Our aim was to find a candidate among 10 crystals of space group P-43m that contain arsenic with a volume per atom within 0.600 Å³ of 21.061 Å³. The calculations were done one crystal at a time in VASP with PBE.

To guide the search, the table shows the known mean atomic mass of each candidate.

| candidate | mean atomic mass (u) |
|---|---|
| Ge3As4 | 74 |
| Al4Sb3As | 69 |
| NbTl6AsSe8 | 127 |
| Ga4Sb3As | 90 |
| B4Sb3As | 60 |
| Zn4Cu4AsP3 | 57 |
| Al3BAs4 | 49 |
| In4Sb3As | 112 |
| GaAl3As4 | 56 |
| Si3As4 | 55 |

To pick candidates, we used a trend from earlier results for crystals of space group P-43m that contain arsenic. There, a higher mean atomic mass mostly comes with a larger volume per atom. For Si3As4, our first candidate, we get a volume per atom of 22.106 Å³. The value is above the target, so we picked Al3BAs4, which has a lower mean atomic mass (49 u). Its result is 20.956 Å³. The result for Al3BAs4, 20.956 Å³, is within the tolerance, so Al3BAs4 is our answer. The search took two runs.